Among 11 films that contain zinc, we look for one with an electron affinity of 4.14 eV, to within 0.04 eV. Candidates are calculated one after another with PBE in VASP 6.6.1. The geometries are those obtained by relaxing each crystal with PBEsol. Previous calculations supply the band gap for all candidates. They are collected in the following table.

```
candidate           crystal structure                     film  band gap (eV)
MgZn4S5(100)                      I-4                   17.1 Å           1.68
ZnGeP2(110)                     I-42d                    7.7 Å           0.65
ZnSiS3(010)                        Cc                   11.1 Å           1.78
Mg2ZnO3(001)                   I4/mmm                    6.3 Å           2.12
Mg2Zn2TeSe3(11-20)                  –   8 Å, Te at the surface           2.22
MgZn2O3(11-20)                   P3m1                    9.7 Å           1.64
BaZn2As2(101)                       –  12 Å, As at the surface           0.40
ZnSiP2(11-20)                    P3m1                    3.7 Å           1.58
ZnTe(110)                 zinc blende                   12.9 Å           1.73
ZnSiN2(11-20)                     R3m                    6.1 Å           1.45
Zn2Cd3Se2S3(11-20)                R3m                    4.1 Å           2.22
```

Earlier results hold a useful trend for films that contain zinc. Their electron affinities mostly fall as their band gaps rise, so a larger band gap points to a smaller electron affinity, and this guides the choice.

For the first candidate, MgZn2O3(11-20), the result is 3.96 eV. Too low, so we move to a smaller band gap. For ZnSiN2(11-20), with 1.45 eV, the result is 4.16 eV. Its value matches the target of 4.14 eV within the tolerance, so this is the crystal we were looking for.